For GaB5As6 (Pmm2), the strain along [001] under uniaxial stress giving a volume per atom of 14.562 Å³, within 0.010 Å³, is located through GFN1-xTB calculations in tblite 0.8.0. The available settings are limited to -3, -2, -1 and 0 %. No other values can be run.

The first run, at 0 %, gives 14.592 Å³. The current value is too high, and stretching a crystal usually gives it more volume. The search therefore moves to −1 %. The result there is 14.523 Å³. Look at −1 % and 0 %. No other setting lies between them. The target of 14.562 Å³ falls between their results. But both results miss the tolerance. So the search ends with 0 % as the closest, at 14.592 Å³. Drawing a straight line between the two results gives about −0.4 %.